Searching crystals of space group P-3m1 for a wanted formation energy

To find which of 8 crystals of space group P-3m1 comes within 0.050 eV/atom of a formation energy of -0.571 eV/atom, I ran MACE-MPA-0+D3(BJ) in MACE 0.3.16 for one candidate at a time. For each candidate, the mean nearest-neighbour distance is known from previous calculations:

```
candidate     mean nearest-neighbour distance (Å)
Mg2In2Te2S3                                  2.57
Mg2Al2Te2S3                                  2.42
Ba2SrZrTi2O9                                 2.16
Mg2Ga2Te2S3                                  2.43
LaIn2PO6                                     2.17
Cd3SeS2                                      2.74
Sc2GaInS6                                    2.51
GeSn4Se10                                    2.69
```

For crystals of space group P-3m1, earlier results show a higher formation energy mostly in those with a larger mean nearest-neighbour distance. The search follows this.

The search begins with Ba2SrZrTi2O9, whose formation energy is -3.374 eV/atom.

The result is below the target, so I took Cd3SeS2, with a larger mean nearest-neighbour distance of 2.74 Å. It gives -0.590 eV/atom.

So this crystal is the one that was wanted, and no further candidates need to be checked.